**Screening crystals that contain rhodium for density of states near the Fermi level**

This section identifies which of 12 crystals that contain rhodium has a density of states near the Fermi level of 0.52 states/eV per atom, within 0.04 states/eV per atom. The density of states near the Fermi level is calculated for one candidate at a time with AM05 in SIESTA.

The mean atomic mass of each candidate is already known and is listed below.

```json
[
  {"candidate": "AgRhRu2 (P3m1)", "mean atomic mass (u)": 103.23},
  {"candidate": "RhRu (P2/m)", "mean atomic mass (u)": 101.99},
  {"candidate": "AlCoRh (P3m1)", "mean atomic mass (u)": 62.94},
  {"candidate": "AlRh2 (I4/mmm)", "mean atomic mass (u)": 77.60},
  {"candidate": "Al2NiRh (Heusler)", "mean atomic mass (u)": 53.89},
  {"candidate": "TiRh (R-3m)", "mean atomic mass (u)": 75.39},
  {"candidate": "Rh3Pb2S2 (R-3m)", "mean atomic mass (u)": 112.46},
  {"candidate": "Co2AgRh (P3m1)", "mean atomic mass (u)": 82.16},
  {"candidate": "Al4Ni3Rh (P4/mmm)", "mean atomic mass (u)": 48.36},
  {"candidate": "Ni2AgRh (P3m1)", "mean atomic mass (u)": 82.04},
  {"candidate": "Pt3Rh (Cmmm)", "mean atomic mass (u)": 172.04},
  {"candidate": "AlRh (CsCl type)", "mean atomic mass (u)": 64.95}
]
```

For crystals that contain rhodium, previous results show a higher density of states near the Fermi level in most cases where the mean atomic mass is higher. This relation directs the search.

For the first candidate, AlRh2, the calculation gives 1.18 states/eV per atom. As the result exceeds the target, the next candidate has a lower mean atomic mass. This is Al4Ni3Rh, at 48.36 u, which gives 0.51 states/eV per atom. Al4Ni3Rh meets the target with 0.51 states/eV per atom, after two runs.